A scan over the pressure to reach a wanted mean nearest-neighbour distance for VMoTe2SeS (P3m1)

Our aim is a mean nearest-neighbour distance of 2.5192 Å for VMoTe2SeS (P3m1), within 0.0004 Å. The setting to vary is the pressure, and each run is a PBE+D3(BJ) calculation in the unnamed plane-wave code. Runs can be done at 0, 0.5, 1 and 1.5 GPa, but not at any setting in between or beyond.

The search begins at 0 GPa, with a result of 2.5274 Å. The current result is too high. Given that pressure usually brings the atoms closer together, the setting 0.5 GPa is the sensible next step, and it yields 2.5245 Å.

Drawing a straight line through the last two points puts the target near 1.41 GPa, so we run at 1.5 GPa, the closest setting available, and get 2.5190 Å. That is close enough to the target of 2.5192 Å, so the search ends after three runs.

The runs discussed so far are summarised below in the order they were done.

| pressure (GPa) | mean nearest-neighbour distance (Å) |
|---|---|
| 0 | 2.5274 |
| 0.5 | 2.5245 |
| 1.5 | 2.5190 |